The question is which of 8 crystals that contain sodium has a density of 4.639 g/cm³. A tolerance of 0.100 g/cm³ is allowed. Each candidate is calculated one at a time with PBE in VASP. For every candidate, the mean atomic mass is already known. It is listed below.

```json
[
  {"candidate": "Na2Ta", "structure": "P6/mmm", "mean atomic mass (u)": 75.6},
  {"candidate": "Na2ZrO2", "structure": "R-3m", "mean atomic mass (u)": 33.8},
  {"candidate": "NaAsTe3", "structure": "cubic perovskite", "mean atomic mass (u)": 96.1},
  {"candidate": "NaCaI3", "structure": "cubic perovskite", "mean atomic mass (u)": 88.8},
  {"candidate": "Na3Cl2", "structure": "Cmmm", "mean atomic mass (u)": 28.0},
  {"candidate": "Na6Bi", "structure": "P-3m1", "mean atomic mass (u)": 49.6},
  {"candidate": "NaZr3", "structure": "I4/mmm", "mean atomic mass (u)": 74.2},
  {"candidate": "NaWF2", "structure": "P6/mmm", "mean atomic mass (u)": 61.2}
]
```

Earlier results for crystals that contain sodium show a pattern. Those with a higher mean atomic mass mostly have a higher density. This guides the choice. The first calculation is for Na6Bi. It yields 2.355 g/cm³. Too low. The next candidate needs a higher mean atomic mass. We take NaCaI3, at 88.8 u. The result is 3.176 g/cm³. The value is too low. We choose NaAsTe3, whose mean atomic mass is higher, at 96.1 u. It returns 4.606 g/cm³. The result meets 4.639 g/cm³. So this crystal is the answer.